Which of these 11 crystals that contain iodine has a density of 4.18 g/cm³, within 0.20 g/cm³? To answer that, the candidates were calculated one at a time with PBE+D3(BJ) in GPAW.

What we did know from the start is the mean atomic mass of each crystal:

\begin{tabular}{lr}
\hline
candidate & mean atomic mass (u) \\
\hline
MgZnAsI (P3m1) & 72.88 \\
BiI (CsCl type) & 167.94 \\
TaSbI (P3m1) & 143.20 \\
AuSbI2Cl2 (P3m1) & 107.24 \\
CuI (P3m1) & 95.22 \\
AsI3 (P-31m) & 113.91 \\
SrZrC2I2 (Cm) & 76.11 \\
TaBiI (P3m1) & 172.28 \\
TaAsI (P3m1) & 127.59 \\
HgPbI4 (P3m1) & 152.56 \\
CuI (wurtzite) & 95.22 \\
\hline
\end{tabular}

For crystals that contain iodine, earlier results suggest a trend: the mean atomic mass and the density tend to rise together, so those with a higher mean atomic mass mostly have a higher density. This guides which one to pick. For the first run I took CuI (P3m1), and the result is 6.14 g/cm³. This is more than the target, which points toward a lower mean atomic mass. MgZnAsI, with 72.88 u, gives 4.26 g/cm³. That is close enough to 4.18 g/cm³, so the search stops with this crystal.